## The density across crystals that contain scandium and the search for a desired value

Which of 10 crystals that contain scandium attains a density of 4.10 g/cm³, within a tolerance of 0.06 g/cm³? Candidates are calculated in turn, at the LAK level in VASP 6.6.1. The table below gives the mean atomic mass of each candidate, which is known in advance.

| candidate | structure | mean atomic mass (u) |
|---|---|---|
| ScAsO4 | Cmmm | 30.6 |
| ScInO3 | P3m1 | 41.6 |
| ScAl2GaO6 | P-3m1 | 26.5 |
| ScAlN2 | Cm | 25.0 |
| ScN | NiAs type | 29.5 |
| YSc2Al2N5 | R3m | 30.3 |
| Sc2AlBiO6 | R3 | 42.2 |
| ScNbSi2O8 | I-4m2 | 26.8 |
| ScSbO4 | Cmmm | 38.5 |
| LaYSc2O6 | P3m1 | 41.4 |

Which candidate to try is decided with reference to crystals that contain scandium, for which earlier work shows that a higher mean atomic mass is mostly accompanied by a higher density. We begin with YSc2Al2N5, which gives 4.59 g/cm³. The next candidate, ScAlN2, has a lower mean atomic mass, namely 25.0 u, since the last result was too high. Its value is 4.09 g/cm³. This is the crystal that was looked for, and no further candidates need be examined.